The task is to find the thickness of a film with (11-20) faces that gives MgZnO2 (P3m1) a mean nearest-neighbour distance of 1.925 Å within 0.001 Å. Each run is a SevenNet-0 calculation in SevenNet 0.13.0. We can run the calculations at 4.9, 6.5, 8.2 and 9.8 Å and at no other setting.

A first calculation at 6.5 Å returns 1.928 Å.

The value is above the target. With a single point the direction is unknown, so I tried 9.8 Å next, which gives 1.950 Å.

The direction was wrong. A run on the other side, at 4.9 Å, gives 1.925 Å.

This is close enough to 1.925 Å, and the search ends after three runs.